Which of 8 point defects in crystals that contain oxygen has a change in volume per atom of 3.0 %, within 0.2 %? The change in volume per atom is calculated with PBEsol in VASP, one candidate at a time.

The table below gives the distance to the site's neighbours of every candidate, taken from earlier calculations.

| candidate | crystal structure | defect | mean distance to neighbours (Å) |
|---|---|---|---|
| Mg3ZnO4 | Cmmm | Au-doped, cell of 32 atoms | 2.28 |
| Li3NbO4 | I-43m | S-doped, cell of 32 atoms | 2.39 |
| BaNiO3 | P6_3mc | Pd-doped, cell of 30 atoms | 2.00 |
| Mg5ZnO6 | C2/m | Al-doped, cell of 24 atoms | 2.00 |
| WSnO5 | Pmc2_1 | Al-doped, cell of 28 atoms | 1.93 |
| FePO4 | P2_1/c | Sn-doped, cell of 24 atoms | 2.01 |
| TiZnO3 | R3c | 12.5% Al | 1.93 |
| NaRhO2 | R-3m | Ru-doped, +0.75% biaxial strain in the (0001) plane, cell of 28 atoms | 2.06 |

Earlier results for point defects in crystals that contain oxygen show that those with a larger distance to the site's neighbours mostly have a larger change in volume per atom. This guides the choice of the next candidate.

Ru-doped NaRhO2 is calculated first. The result is 0.0 %. Since the value is too low, Au-doped Mg3ZnO4 is chosen next for its larger distance to the site's neighbours, 2.28 Å. It gives 3.1 %. The result meets the target value 3.0 %. This crystal is the one sought, found after two runs.